The aim here is to find the biaxial strain in the (11-20) plane at which Mg5HgSe2S4 (P3m1) has an extinction coefficient at 193 nm of 1.23 to within 0.01. We address this with LAK in VASP. We used structures that had previously been relaxed with HSE06. Runs are available at -4.5, -3, -1.5 and 0 % and at no other settings.

Beginning at 0 %, we find 1.27. Because the first run was already at a limit of the range and came out too high, the remaining choices all fall on one side. -1.5 % was next in line and produced 1.20. Between -1.5 % and 0 %, two neighbouring settings, the result passes through 1.23, yet neither run is within the tolerance. We therefore report -1.5 % as the closest, at 1.20, and note that linear interpolation gives about -0.9 %.